The aim was to find the pressure at which HfW2Mo3N6 (P-3m1) attained a volume per atom of 10.147 Å³ within 0.010 Å³. Calculations were performed with PET-OMat-S in UPET. Only the settings 0, 2, 4, 6 and 8 GPa were available for the calculations.

A first calculation was performed at 0 GPa and yielded 10.385 Å³. Because pressure lowers the volume per atom and the last result was too high, the search proceeded to 2 GPa. This run gave 10.321 Å³.

A linear estimate based on the last two runs gave about 7.4 GPa, and the next calculation was made at the nearest setting, 8 GPa. It gave 10.147 Å³. With this value within the tolerance, the search ended.

The runs were performed in the sequence given in the following table.

```
pressure (GPa)  volume per atom (Å³)
0                             10.385
2                             10.321
8                             10.147
```